Using PBEsol in GPAW 26.7.0, we work through 12 films that contain copper, one at a time, in search of a work function of 3.81 eV within 0.06 eV. The following table shows the mean nearest-neighbour distance of each candidate, taken from earlier calculations.

```
candidate        crystal structure                     film  mean nearest-neighbour distance (Å)
Li2CuAg3(001)                    –  14 Å, Cu at the surface                                 2.69
La2Al6NiCu(100)                  –   8 Å, Ni at the surface                                 2.56
InCuO2(10-10)                 R-3m                    5.7 Å                                 1.87
CuPt(10-10)                   R-3m                    6.2 Å                                 2.56
TiCuRu2(110)                P4/mmm                    4.3 Å                                 2.52
Ca2Cu(010)                    Pnma                    8.3 Å                                 2.75
BaCu2As2(101)                    –   8 Å, As at the surface                                 2.55
NiCu4Ru2(001)                    –   8 Å, Ru at the surface                                 2.50
Cu2Ru3(111)                      –  11 Å, Cu at the surface                                 2.62
Al2InCu3(11-20)                  –   8 Å, In at the surface                                 2.51
Al4NiCu(001)                     –  13 Å, Ni at the surface                                 2.53
AlCu3(100)                    Pmmn                    8.3 Å                                 2.54
```

For films that contain copper, earlier results link a larger mean nearest-neighbour distance to a mostly smaller work function, and the search relies on this link. For the first candidate, CuPt(10-10), the calculation yields 5.26 eV. To bring the result down, we take a crystal with a larger mean nearest-neighbour distance, namely Ca2Cu(010) at 2.75 Å. Its result is 2.99 eV. A straight line through the last two results puts the target at a mean nearest-neighbour distance of about 2.68 Å. Of the remaining candidates, Li2CuAg3(001) comes closest, with 2.69 Å, and gives 3.79 eV. This crystal is the one the search looks for, so it ends here.